# Progress report: biaxial strain in the (001) plane and the minimum direct gap of CdSiP2 (I-42d)

The aim of this search is the biaxial strain in the (001) plane that brings the minimum direct gap of CdSiP2 (I-42d) to 1.96 eV within 0.01 eV. All runs use HSE06 in VASP 6.6.1. I can only run calculations at the following settings: -1.5, -0.75, 0, +0.75 and +1.5 %.

I started at -0.75 %, which gives 2.11 eV. That is too high, but from one run I cannot yet say which way the setting should change. A second run at -1.5 % gives 2.19 eV. A straight line through the last two runs reaches the target at about +0.66 %. The nearest available setting is +0.75 %, which gives 1.96 eV. This result lies within the tolerance, and I ended the search at this point.